The goal is to find the biaxial strain in the (111) plane at which the in-plane stress for SiC (zinc blende) comes to −6.54 GPa, within 0.60 GPa. I ran LDA calculations in Quantum ESPRESSO 7.5 at several settings. Only -1, -0.5, +0.5 and +1 % are available as settings for the runs, so intermediate values can't be checked directly.

Starting at +1 %, the result is 5.88 GPa. As the value is too high and more stretching needs more tensile stress, the search shifts to +0.5 %. That run gave 3.01 GPa. A straight-line fit to the last two runs points to about −1.16 %. The nearest setting is −1 %, with a result of −6.38 GPa. Good enough, as it's inside the tolerance, and the search ends there.

Here are all the runs described above, in the order I ran them:

| strain (%) | in-plane stress (GPa) |
|---|---|
| 1 | 5.88 |
| 0.5 | 3.01 |
| −1 | −6.38 |